For a set of 12 crystals that contain aluminium, a candidate with a minimum direct gap of 4.3 eV, within 0.1 eV, was sought. The calculations were performed with GPAW and HSE06@PBE, one candidate at a time. The crystal structures had been relaxed beforehand with PBEsol.

The table below summarizes the mean atomic mass of the candidates, which was known prior to the search.

| candidate | mean atomic mass (u) |
|---|---|
| Al2GeSnO6 (R3) | 34.13 |
| Al3Ga2P4N (Cm) | 35.83 |
| GaAlN2 (Pmn2_1) | 31.18 |
| LuAlGa2S6 (R3) | 53.38 |
| LaYAl2O6 (R32) | 37.78 |
| AlIn2Sb2P (I-4m2) | 88.52 |
| Al2GaBAs4 (Cm) | 54.27 |
| AlGaAg2O4 (Pc) | 47.06 |
| LiAlBr4 (Cmmm) | 58.92 |
| Al4Ga3As5P2 (Cm) | 53.83 |
| YAl2InN4 (Pmmm) | 39.21 |
| Al2InAs2P (P3m1) | 58.27 |

Earlier results for crystals that contain aluminium show that those with a higher mean atomic mass mostly have a smaller minimum direct gap. This trend was used to guide the choice of candidates.

1. The calculation for Al2GaBAs4, chosen as the first candidate, yielded 0.9 eV.
2. A crystal with a lower mean atomic mass was required, since the result was too low. For GaAlN2, with 31.18 u, the calculation yielded 4.3 eV.

This crystal matches the target of 4.3 eV within the tolerance and was accordingly taken as the result of the search.